## Matching a wanted density among crystals of space group P3m1 that contain platinum

The search covers 12 crystals of space group P3m1 that contain platinum, looking for one with a density of 10.667 g/cm³, within 0.200 g/cm³. Each candidate is calculated separately with PET-OMat-S in UPET. What is known in advance is the mean atomic mass of each candidate, given in the following table.

```
candidate	mean atomic mass (u)
NiPtSi	94.0
Ni2AuPtSi2	94.3
Al6Pt3Rh	85.0
Ni2CuPt	94.0
CoCuPt	105.9
Al3CuPt	67.9
FeNiPt	103.2
NiCu3Pt	88.9
NiPtSi3	67.6
NiPtGe3	94.3
BaSrPt2AsP	120.2
Al3NiPt	66.9
```

Within crystals of space group P3m1 that contain platinum, earlier results link a higher mean atomic mass to a higher density in most cases. That link steers the choice.

Calculated first, CoCuPt yields a density of 13.404 g/cm³. The result is too high. Aiming lower, we pick a candidate with a lower mean atomic mass, namely Al6Pt3Rh with 85.0 u, and obtain 8.767 g/cm³. Since the result is too low, the search turns to Ni2AuPtSi2, whose mean atomic mass is higher at 94.3 u. Its result is 10.992 g/cm³. The value is above the target, so the next choice is NiPtSi, with a lower mean atomic mass of 94.0 u, and it gives 11.483 g/cm³. The value for NiPtSi moves the wrong way, showing that more than mean atomic mass matters. The search carries on. Since the result is too high, the search turns to NiCu3Pt, whose mean atomic mass is lower at 88.9 u. Its result is 10.751 g/cm³. This is the crystal the search was looking for, found after five runs.